Which of 9 crystals that contain aluminium has a formation energy of −0.44 eV/atom, within 0.01 eV/atom? I calculated the formation energy with PW91 in VASP, one candidate at a time.

Values of the volume per atom from earlier calculations are available for all candidates. They are listed here.

<table>
<tr><th>candidate</th><th>structure</th><th>volume per atom (Å³)</th></tr>
<tr><td>Al2GaInO6</td><td>R3</td><td>9.986</td></tr>
<tr><td>ZrAlCu2</td><td>Heusler</td><td>15.293</td></tr>
<tr><td>NbAl2Ru3</td><td>P-3m1</td><td>14.492</td></tr>
<tr><td>AlNi</td><td>Pnma</td><td>12.338</td></tr>
<tr><td>Al3In2Bi5</td><td>R3m</td><td>36.176</td></tr>
<tr><td>NbAl6W</td><td>Cmmm</td><td>15.595</td></tr>
<tr><td>CaAl2GaAs</td><td>P3m1</td><td>22.261</td></tr>
<tr><td>Al2AsP</td><td>R3m</td><td>22.133</td></tr>
<tr><td>AlPd2Si2</td><td>P-3m1</td><td>16.032</td></tr>
</table>

Among crystals that contain aluminium, earlier results show that those with a larger volume per atom mostly have a higher formation energy. I used this to guide the choice.

1. The first candidate is Al2GaInO6, and its formation energy comes out as −2.40 eV/atom.
2. Since the result is too low, the next candidate has a larger volume per atom. I chose Al3In2Bi5 (36.176 Å³), which gives 0.05 eV/atom.
3. The result lies above the target, so the next candidate was CaAl2GaAs, with a smaller volume per atom of 22.261 Å³. Its result is −0.44 eV/atom.

This is the crystal sought, with a value that matches −0.44 eV/atom within the tolerance.